Calculations with PBEsol in VASP 6.6.1 were used to find the biaxial strain in the (100) plane at which Zr3Ge3N8 (C2) attains an in-plane stress of -1.687 GPa, within 0.200 GPa. Only the values -1, -0.5, +0.5 and +1 % can be sampled in the calculations.

The calculation at +1 %, the first of the series, gave 1.538 GPa. Because more stretching needs more tensile stress, a value that is too high indicates on which side the next setting should lie. Accordingly, +0.5 % was tried, with a result of 0.768 GPa. A linear estimate from the last two runs places the target near -1.09 %. The run was made at -1 %, the closest setting available, and gave -1.624 GPa. As this falls within the tolerance, no further settings were examined.